For MgZnCl4 (P-4m2), which share of Cl replaced by Se gives a lattice parameter c of 10.5604 Å, within 0.0040 Å? I find out by running rev-vdW-DF2 calculations in VASP. You can choose among 0, 3.12, 6.25 and 12.5 %, since these are the settings at which runs can be done.

The first calculation is at 3.12 %. It gives 10.5535 Å. The result falls short of the target, and a single run gives no direction. I therefore try 0 %, which yields 10.4929 Å. The result moved the wrong way, so I turn around and run at 6.25 %. I get 10.5630 Å. That is close enough to 10.5604 Å, and the search ends.

The table below lists all the runs I have just described, in the order in which I made them.

```
share replaced (%),c (Å)
3.12,10.5535
0,10.4929
6.25,10.5630
```